# Screening of crystals that contain calcium for a target formation energy

Sought: a crystal, out of 13 crystals that contain calcium, whose formation energy is within 0.1000 eV/atom of −2.5668 eV/atom. Method: PBEsol. Program: VASP. One candidate per run. Values of the mean nearest-neighbour distance from earlier calculations are given for each candidate in the table below.

| candidate | mean nearest-neighbour distance (Å) |
|---|---|
| CaAgPO4 (Cmcm) | 1.77 |
| CaH2 (fluorite) | 2.32 |
| CaH2 (Pnma) | 2.27 |
| SrCaTi2O6 (Cmcm) | 2.06 |
| CaHf2SnO6 (Amm2) | 2.10 |
| Ca2Mn3O8 (C2/m) | 1.93 |
| Ca3AsI3 (Pm-3m) | 3.07 |
| Ca2AuBrO2 (R-3m) | 2.26 |
| Ba2CaTeO6 (Fm-3m) | 2.18 |
| CaHfAl5Sb5 (Cm) | 2.81 |
| CaMg3Se4 (Pm-3m) | 2.79 |
| Ca2HfMnBi4 (P-4m2) | 3.05 |
| SrCaBrN (P2/m) | 2.66 |

In earlier results for crystals that contain calcium, mean nearest-neighbour distance and formation energy mostly rise together, with a larger mean nearest-neighbour distance corresponding to a higher formation energy. Candidates are chosen accordingly.

1. Run 1: SrCaBrN, formation energy −1.4732 eV/atom.
2. This is too high, so a crystal with a smaller mean nearest-neighbour distance is next: Ba2CaTeO6, with a mean nearest-neighbour distance of 2.18 Å. It gives −2.4977 eV/atom.

With a deviation from −2.5668 eV/atom inside the tolerance, this crystal is the one sought.